The volume per atom across crystals that contain europium and the search for a chosen value

The aim is to identify, among 16 crystals that contain europium, one with a volume per atom of 29.0 Å³ within 0.6 Å³, and to this end the candidates are calculated one at a time with MACE-MPA-0 in MACE. The search can draw on the mean atomic mass, known for every candidate and set out in the table below.

| candidate | structure | mean atomic mass (u) |
|---|---|---|
| Eu3LuCd2Hg2 | P-4m2 | 157.1 |
| EuZnS2 | R-3m | 70.4 |
| EuCd2SbAs | P3m1 | 114.7 |
| Eu2Al3In | R-3m | 83.3 |
| EuMg | CsCl type | 88.1 |
| EuZnSe2 | R-3m | 93.8 |
| EuRh2Si2 | I4/mmm | 82.8 |
| Eu2MgO3 | Immm | 62.7 |
| EuPtGe3 | I4mm | 113.0 |
| LaEuO3 | P3m1 | 67.8 |
| SrEuAl6Ru4 | P6/mmm | 67.1 |
| EuPdRuAs2 | P4/nmm | 101.9 |
| EuAlPtGe2 | Imm2 | 103.9 |
| Eu2ZrTiO6 | P4/mmm | 53.9 |
| EuAl2GaAs | P3m1 | 70.1 |
| Eu3In4Pt4 | I-43m | 154.1 |

Earlier results for crystals that contain europium show that those with a higher mean atomic mass mostly have a larger volume per atom, and this trend guides the choice of candidates.

1. The first crystal calculated is SrEuAl6Ru4, which gives 18.2 Å³.
2. The result is too low, so a candidate with a higher mean atomic mass is needed, and EuCd2SbAs, at 114.7 u, gives 27.9 Å³.
3. This falls short of the target, and the search therefore turns to a crystal with a higher mean atomic mass, namely Eu3In4Pt4 (154.1 u). Its result is 25.6 Å³.
4. With Eu3In4Pt4, the result moves away from the target rather than towards it, indicating that the mean atomic mass is not the whole story. The search continues with the remaining candidates. With the value too low, the next choice is Eu3LuCd2Hg2, which has a higher mean atomic mass of 157.1 u and gives 28.8 Å³.

This crystal is therefore the one that was sought, and the search ends here.